**Finding the strain along [1-100] under uniaxial stress that gives TaMoTe2Se2 (P-6m2) the wanted density**

This entry searches for the strain along [1-100] under uniaxial stress at which the density of TaMoTe2Se2 (P-6m2) is 7.61 g/cm³, allowing 0.01 g/cm³. optB88-vdW calculations in CP2K supply the values. Runs are possible only at the following settings: -2.4, -1.2, 0, +1.2 and +2.4 %.

Starting at 0 %, the calculation gives 7.66 g/cm³. So far the result is too high. It is known that stretching a crystal usually lowers its density. That points to +1.2 % as the next setting, and it gives 7.61 g/cm³. This lies within the tolerance of the target, so the search ends here.